We are given 11 crystals that contain hafnium. We look for one whose minimum direct gap equals 4.946 eV to within 0.100 eV. Each candidate is calculated separately with r2SCAN in the unnamed plane-wave code. We already know the formation energy for every candidate from earlier calculations. They are collected in the following table.

```json
[
  {"candidate": "SrCaHf2O6", "structure": "Amm2", "formation energy (eV/atom)": -3.56},
  {"candidate": "HfAl2PbO6", "structure": "R32", "formation energy (eV/atom)": -2.78},
  {"candidate": "NaLaHf2O6", "structure": "Cmmm", "formation energy (eV/atom)": -3.48},
  {"candidate": "Zr3HfO8", "structure": "Immm", "formation energy (eV/atom)": -3.70},
  {"candidate": "ZrHf3O8", "structure": "I-42m", "formation energy (eV/atom)": -3.75},
  {"candidate": "Hf3Ti3N8", "structure": "Imm2", "formation energy (eV/atom)": -1.69},
  {"candidate": "HfSiO4", "structure": "Cmmm", "formation energy (eV/atom)": -3.13},
  {"candidate": "ZrHf3O8", "structure": "P-43m", "formation energy (eV/atom)": -3.73},
  {"candidate": "Zr2HfO6", "structure": "Immm", "formation energy (eV/atom)": -3.70},
  {"candidate": "Hf3SnO8", "structure": "I-42m", "formation energy (eV/atom)": -3.25},
  {"candidate": "Zr3HfO8", "structure": "I4/mmm", "formation energy (eV/atom)": -3.70}
]
```

We can use a trend found in earlier results for crystals that contain hafnium. In these crystals, the minimum direct gap is mostly smaller where the formation energy is higher. That guides our choice.

We start with Zr3HfO8 (I4/mmm). The calculation gives 3.927 eV.

We are below the target. We therefore move to a lower formation energy. The candidate ZrHf3O8 (I-42m) has -3.75 eV/atom and gives 5.060 eV.

The result exceeds the target. The next candidate should have a higher formation energy. We take ZrHf3O8 (P-43m), whose formation energy is -3.73 eV/atom, and obtain 4.935 eV.

That is close enough to 4.946 eV. This crystal is our answer.